**Looking for the biaxial strain in the (0001) plane that gives WSi2 (P6_222) the wanted band gap**

Looking for the biaxial strain in the (0001) plane that puts the band gap of WSi2 (P6_222) at 0.715 eV to within 0.020 eV, using HSE06 calculations in VASP. Before these calculations, all structures had been relaxed with PBE. The available settings are limited to -4.5, -3, -1.5 and 0 %, and the answer must be sought among these.

Run 1 at 0 % gives 0.460 eV. Since the first run already used an extreme setting and its value was too low, the search can only move one way. -3 % is next and gives 0.721 eV. That matches 0.715 eV within the tolerance. Search finished.